Which of these 10 crystals of space group P3m1 that contain sulfur has a minimum direct gap of 2.30 eV, within 0.06 eV? Each candidate is calculated in turn, with r2SCAN in GPAW. The geometries come from an earlier relaxation with PBEsol. The mean atomic mass is known for all of them. It is listed below.

<table>
<tr><th>candidate</th><th>mean atomic mass (u)</th></tr>
<tr><td>MgZnSeS</td><td>50</td></tr>
<tr><td>Zn5HgS6</td><td>60</td></tr>
<tr><td>Zn3HgSeS3</td><td>71</td></tr>
<tr><td>Cd4TeSeS2</td><td>90</td></tr>
<tr><td>MgCd3Se2S2</td><td>73</td></tr>
<tr><td>Zn6TeSe3S2</td><td>68</td></tr>
<tr><td>Zn2CdTeS2</td><td>72</td></tr>
<tr><td>Zn3SeS2</td><td>57</td></tr>
<tr><td>Zn3CdSeS3</td><td>60</td></tr>
<tr><td>Zn6SeS5</td><td>53</td></tr>
</table>

Among crystals of space group P3m1 that contain sulfur, earlier results link the two properties. When the mean atomic mass is higher, the minimum direct gap is mostly smaller. The choice follows this.

Cd4TeSeS2 is calculated first. It gives 0.37 eV. Too low. Next comes a crystal with a lower mean atomic mass, Zn3SeS2 (57 u). Result: 2.18 eV. The last two results define a straight line. It meets the target near a mean atomic mass of 55 u. Closest left: Zn6SeS5, at 53 u, giving 2.25 eV. This crystal matches the target 2.30 eV. The search stops after three runs.